At what biaxial strain in the (100) plane does the mean nearest-neighbour distance of Pb6SeS5 (C2/m) reach 2.9327 Å, within 0.0040 Å? Calculations with PET-OMat-S in UPET 0.3.1 were used to find out. Calculations are available only at the following settings: -3, -1.5, 0, +1.5 and +3 %.

Starting from 0 %, the first result is 2.9970 Å. The value so far is too high. Since stretching a crystal usually moves its atoms apart, the next setting to try is -1.5 %, which gives 2.9773 Å. That moved toward the target without reaching it. Going further, to -3 %, gives 2.9320 Å. This is within the tolerance of the target, so the search stops here after three runs. By interpolation between the runs, the value would equal 2.9327 Å at roughly -2.98 %.

The following table gathers the runs described above, listed in the sequence in which they were made.

| strain (%) | mean nearest-neighbour distance (Å) |
|---|---|
| 0 | 2.9970 |
| -1.5 | 2.9773 |
| -3 | 2.9320 |